This section looks for the share of Se replaced by S that brings the volume per atom of ZnCd2TeSe2 (Cm) to 28.717 Å³ within 0.100 Å³. Each run is a PET-MAD-S 1.6 calculation in UPET 0.3.1. Calculations are limited to this set: 0, 37.5, 62.5, 87.5 and 100 %.

We start at 87.5 % and get 26.532 Å³. Since the value is too low and one run gives no direction, we try 37.5 % next, which gives 27.752 Å³. Still short of the target, though moving the right way. At 0 %, further along, the result is 28.707 Å³. This is within the tolerance of the target, so the search stops here.